Screening crystals that contain nickel for a desired volume per atom

This section searches 14 crystals that contain nickel for one whose volume per atom equals 16.734 Å³, allowing a deviation of 0.300 Å³. Each candidate is calculated separately in VASP with PBE. Values of the mean atomic mass, available beforehand for every candidate, are collected in the table below.

| candidate | structure | mean atomic mass (u) |
|---|---|---|
| HfNiPb5 | P4/mmm | 182 |
| TiNi | R-3m | 53 |
| LaZnNi2 | P6_3/mmc | 80 |
| Zr2Ti2Fe5Ni3 | P6_3/mmc | 61 |
| NiSi | Pmmn | 43 |
| Ni2PtSn | Heusler | 108 |
| FeNiGe2O6 | R-3 | 36 |
| NiCu4Ag | Cm | 70 |
| Ni3Pd | Pmmn | 71 |
| Ni2Pt6Si3Ge | Pm | 120 |
| In2Ni2Bi | P3m1 | 111 |
| TaNiGe | Pnma | 104 |
| InNi2As | Pmn2_1 | 77 |
| AlCo2Ni | I4/mmm | 51 |

Earlier results for crystals that contain nickel show that those with a higher mean atomic mass mostly also have a larger volume per atom. This tendency guides the choice of candidates here. For NiSi, the first crystal considered, the volume per atom comes out as 11.708 Å³. Since the result falls short of the target, the next candidate is chosen with a higher mean atomic mass. This is LaZnNi2, with a mean atomic mass of 80 u, and its calculation yields 16.647 Å³. This crystal is therefore the one that was sought, and the search ends after two runs.